At what biaxial strain in the (001) plane does the band gap of ZnSiO3 (Ibam) reach 3.399 eV, within 0.009 eV? Calculations with optB88-vdW in VASP are used to answer this. The crystal structures had previously been relaxed with PBEsol. Only the settings -1.5, 0, +1.5 and +3 % may be used for the runs.

At 0 %, the starting point, the result is 3.426 eV.

The result lies above the target. To learn which way to go, a second calculation is made at +3 %, giving 3.354 eV.

A straight line through the last two runs reaches the target at about +1.1 %. The nearest available setting, +1.5 %, gives 3.404 eV.

This falls within the tolerance of the target, so the search ends.